We run VASP with PBEsol at several values of the strain along [100] under uniaxial stress until the volume per atom of TaP (I4_1md) lies within 0.01 Å³ of 15.34 Å³. We restrict the calculations to the settings -2.4, -1.6, -0.8 and 0 %, since the setup admits no others.

The first run, at -1.6 %, gives 15.39 Å³.

So far the value is too high. We know that stretching a crystal usually gives it more volume. The next run therefore uses -2.4 % and returns 15.34 Å³.

This lies within the tolerance, and the search ends after two runs.